Finding the pressure that gives V2Cu3Ir3 (P-4m2) the wanted lattice parameter a

The task is to find the pressure that brings the lattice parameter a of V2Cu3Ir3 (P-4m2) to 3.658 Å, within 0.005 Å, using PET-OMat-S in UPET. Our options for the calculation are 0, 5, 10, 15 and 20 GPa. Any answer has to be one of these.

Our first run is at 20 GPa, and it returns 3.634 Å. With the value too low, and given that pressure usually shortens the lattice parameters, the next setting to try is 10 GPa. It gives 3.680 Å.

Put a straight line through the last two results and it crosses the target around 14.8 GPa. The closest setting on offer is 15 GPa, which gives 3.657 Å. That is within the tolerance, so we stop.